The density of ZrTa2C3 (P-3m1) and the biaxial strain in the (0001) plane needed to hit the target

My goal was a density of 10.999 g/cm³ for ZrTa2C3 (P-3m1), within 0.030 g/cm³, by adjusting the biaxial strain in the (0001) plane. I did the calculations in VASP at the r2SCAN level. The settings available to me are 0, +1.2, +2.4 and +3.6 %, and nothing in between.

I began with +1.2 %, which gave 11.359 g/cm³.

The last result was too high, and since stretching a crystal usually lowers its density, +3.6 % was the sensible next setting. That run gave 10.993 g/cm³. This meets the target of 10.999 g/cm³ within the tolerance, and I ended the search after two runs.